In this example we had 12 crystals that contain zirconium and wanted to find one with a minimum direct gap of 2.0 eV, within 0.1 eV. We calculated the minimum direct gap with r2SCAN in VASP, one candidate at a time. For each candidate, the mean nearest-neighbour distance was available from earlier calculations, and we gathered these values into the table below.

| candidate | structure | mean nearest-neighbour distance (Å) |
|---|---|---|
| BaSrZrTiO6 | P4mm | 2.16 |
| ZrSeS | Imma | 2.61 |
| K2ZrO3 | Pnma | 2.22 |
| ZrHfGe2O8 | Amm2 | 1.93 |
| ZrHf2Ti2O10 | R3m | 2.11 |
| ZrNiSn | half-Heusler | 2.65 |
| ZrRuTe | half-Heusler | 2.73 |
| ZrO2 | C2/m | 2.01 |
| ZrHfSi2Se8 | C222 | 2.48 |
| ZrHf2O6 | Immm | 2.18 |
| MgZrO3 | cubic perovskite | 2.21 |
| Zr2SN2 | P6_3/mmc | 2.27 |

Among crystals that contain zirconium, a larger mean nearest-neighbour distance had mostly gone together with a smaller minimum direct gap in earlier results. This pattern helped us decide which candidate to try.

The search started with ZrHf2Ti2O10. The calculation gave 2.3 eV.

Since the value was too high, the next candidate needed a larger mean nearest-neighbour distance. We took BaSrZrTiO6 (2.16 Å), which gave 2.6 eV.

With BaSrZrTiO6 the value went the wrong way, even though the rule of thumb said otherwise. The mean nearest-neighbour distance was clearly not the only factor. We kept searching. We were above the target. Following the rule of thumb, we tried Zr2SN2, whose mean nearest-neighbour distance of 2.27 Å is larger. The result was 2.0 eV.

This was the crystal we had been looking for, so the search stopped here.